LiHO (P4/nmm): finding the strain along [110] under uniaxial stress that gives a chosen volume per atom

This section determines the strain along [110] under uniaxial stress at which LiHO (P4/nmm) attains a volume per atom of 8.29 Å³, with a tolerance of 0.01 Å³. All runs use PBE+D3(BJ) in VASP. The settings open to calculation are -2.4, -1.6, -0.8 and 0 %.

The first run, at 0 %, gives 8.33 Å³. At this stage the value is too high. Because stretching a crystal usually gives it more volume, the search moves to −1.6 %. The result is 8.26 Å³. The last two runs define a straight line. It meets the target at roughly −0.91 %, so the next run is at −0.8 %. The value is 8.29 Å³. With this result the target is met within the tolerance. In total the search took three runs.

The following table gathers the runs just described. Their order is the order of execution.

| strain (%) | volume per atom (Å³) |
|---|---|
| 0 | 8.33 |
| −1.6 | 8.26 |
| −0.8 | 8.29 |